# Matching a prescribed Young's modulus within a set of crystals of space group R-3m

The question here is which of 12 crystals of space group R-3m has a Young's modulus of 70 GPa, within 10 GPa. The Young's modulus is calculated for one candidate at a time with PET-MAD-S 1.6 in UPET.

Listed in the following table is the mean nearest-neighbour distance of each candidate, as obtained in earlier calculations.

```
candidate    mean nearest-neighbour distance (Å)
Tl4C3                                      2.323
Cs2ClF                                     3.159
Ti3PtS8                                    2.412
AlInTe2                                    2.968
Ta4V3C7                                    2.154
Ta6NbC7                                    2.229
Sc3In2N5                                   2.260
InCuTe2                                    2.864
Cs2SnBr3Cl3                                2.793
CsRbH2                                     3.045
NaSbF4                                     2.281
NaAsF4                                     2.158
```

For crystals of space group R-3m, earlier results indicate that a larger mean nearest-neighbour distance usually comes with a lower Young's modulus. The search uses this as a guide.

A first calculation for InCuTe2 yields 51 GPa. To bring the value up, the next candidate is Cs2SnBr3Cl3, whose mean nearest-neighbour distance is smaller at 2.793 Å. The result is 15 GPa. The result for Cs2SnBr3Cl3 moved away from the target, against the rule of thumb, so mean nearest-neighbour distance is not all that counts. The search continues. Since the value is too low, a crystal with a smaller mean nearest-neighbour distance is chosen next. This is Ti3PtS8, with 2.412 Å, and it gives 74 GPa. With this result inside the tolerance, the search among crystals ends after three runs.